This part concerns PbTe (rock salt). Using PET-OMat-S calculations in UPET 0.3.1, I search for the pressure at which its density is 7.837 g/cm³, give or take 0.020 g/cm³. I can only run calculations at the following settings: 0, 0.5, 1, 1.5 and 2 GPa.

At 2 GPa I get 8.222 g/cm³. The value so far was too high. Since pressure raises the density, I moved to 1.5 GPa, on the side this points to, and obtained 8.136 g/cm³. On a linear estimate through the last two runs, the target lies at about −0.24 GPa. I used 0 GPa, the nearest available, and obtained 7.833 g/cm³. With that, the target of 7.837 g/cm³ is met within the tolerance, after three runs in total.

The table below lists all the runs I have described so far, in the order I made them.

```
pressure (GPa)  density (g/cm³)
2                         8.222
1.5                       8.136
0                         7.833
```